Among 13 crystals that contain scandium, one with a formation energy of −1.61 eV/atom is sought. The tolerance is 0.10 eV/atom. Candidates are calculated one after another with PBE in GPAW.

The table shows the mean nearest-neighbour distance for each candidate. These values were obtained in earlier calculations.

```
candidate   structure  mean nearest-neighbour distance (Å)
Y3ScO6             R3                               2.1747
ScAlGa2As4         Pc                               2.5073
LaScSb2O6         R3m                               2.0404
ScSn2BiO6        Imm2                               2.0847
ScN         NiAs type                               2.2591
ScAgSe2        P4/mmm                               2.7532
ScGa2Au       Heusler                               2.8567
YSc5N6           C2/m                               2.2434
ScV2IN2         P-6m2                               2.1674
ScZrIr4         F-43m                               2.7631
LaScO3           P3m1                               2.1950
ScAu2          I4/mmm                               2.8873
MgSc3Ag4        Im-3m                               2.9573
```

Among crystals that contain scandium, a larger mean nearest-neighbour distance mostly goes with a higher formation energy. The search uses this to pick candidates.

The first candidate is LaScSb2O6. Its formation energy comes out as −2.33 eV/atom.

Too low a value calls for a larger mean nearest-neighbour distance. The next candidate is ScN, at 2.2591 Å. The result is −1.66 eV/atom.

The tolerance is met. The search ends after two runs.